Among 9 crystals that contain gallium, we search for one with a volume per atom of 29.003 Å³, within 0.600 Å³, calculating each candidate in turn with r2SCAN in GPAW.

The following table gives the known mean atomic mass of each candidate.

| candidate | structure | mean atomic mass (u) |
|---|---|---|
| Ga2PN | Pm | 46.11 |
| GaAuTe2 | I-42d | 130.47 |
| GaSb | wurtzite | 95.74 |
| GaIn2SbAs2 | I-4m2 | 95.16 |
| GaCu6Bi | Pmm2 | 82.50 |
| Ga2Cu2SeS3 | I4/mmm | 55.21 |
| Ga3InB4O12 | R32 | 27.96 |
| GaAgSeS | I2_12_12_1 | 72.16 |
| GaIn2Sb2As | P3m1 | 102.97 |

Earlier data on crystals that contain gallium suggest that the mean atomic mass and the volume per atom rise together: a higher mean atomic mass mostly comes with a larger volume per atom. The choice of candidates follows this.

The first candidate is GaAgSeS, and its volume per atom comes out at 23.209 Å³.

Since the value lies below the target, we choose GaIn2SbAs2 for its higher mean atomic mass, 95.16 u. Its result is 28.478 Å³.

The result meets the target of 29.003 Å³, so this crystal is the answer.